### Tuning of the maximum zone-centre phonon frequency without LO shift of MgGeN2 (P3m1) by strain along [0001] under uniaxial stress

The strain along [0001] under uniaxial stress at which the maximum zone-centre phonon frequency without LO shift of MgGeN2 (P3m1) reaches 810.6 cm⁻¹ within 0.9 cm⁻¹ is sought. It is determined by PBEsol calculations with VASP 6.6.1. Calculations can be carried out only at -1.5, 0, +1.5 and +3 %.

A first run is made at 0 %, giving 816.8 cm⁻¹. Too high. A second run at -1.5 % is needed to establish the direction and gives 821.2 cm⁻¹.

A linear estimate from the last two runs puts the target near +2.1 %. At +1.5 %, the closest setting available, 810.5 cm⁻¹ is obtained. This is within the tolerance, and the search ends.